The density of crystals with the fluorite structure that contain bromine and the search for a target value

Among 9 crystals with the fluorite structure that contain bromine, which one has a density of 4.249 g/cm³ to within 0.100 g/cm³? We calculate the density with PBEsol in VASP, taking one candidate at a time. Before the search begins, the mean atomic mass is known for all candidates. The values are listed below.

\begin{tabular}{lr}
\hline
candidate & mean atomic mass (u) \\
\hline
TiBr2 & 69.22 \\
CaBr2 & 66.63 \\
ZrBr2 & 83.68 \\
BaBr2 & 99.05 \\
ScBr2 & 68.25 \\
LuBr2 & 111.59 \\
PbBr2 & 122.34 \\
HfBr2 & 112.77 \\
CdBr2 & 90.74 \\
\hline
\end{tabular}

Earlier results for crystals with the fluorite structure that contain bromine show that those with a higher mean atomic mass mostly have a higher density. We use this to guide the choice among the candidates.

The first candidate is CdBr2. Its density is 5.574 g/cm³.

Since the value is too high, we choose TiBr2, which has a lower mean atomic mass of 69.22 u. The calculation yields 4.981 g/cm³.

This is too high, so the next candidate should have a lower mean atomic mass. We take CaBr2, with a mean atomic mass of 66.63 u, and obtain 3.795 g/cm³.

Since the value is too low, we choose ScBr2, which has a higher mean atomic mass of 68.25 u. The calculation yields 4.584 g/cm³.

Here the search stops with no hit. The rule behind the search, applied to the results gathered so far, calls for a mean atomic mass between 66.63 u and 68.25 u. No candidate left untried lies between these bounds. The best result obtained is still that of ScBr2, which gave 4.584 g/cm³.